At which strain along [010] under uniaxial stress does the volume per atom of Fe7Co (P2/m) reach 10.916 Å³, to within 0.006 Å³? Calculations with PBEsol in VASP can answer that. The search is confined to -3, -2, -1 and 0 %, as these are the only settings at which runs can be made.

To begin with, a calculation at -2 % yields 10.829 Å³. The result so far is too low, and physics points the way: stretching a crystal usually gives it more volume. Moving accordingly to 0 % gives 10.913 Å³. That is within the tolerance, so the search ends after two runs.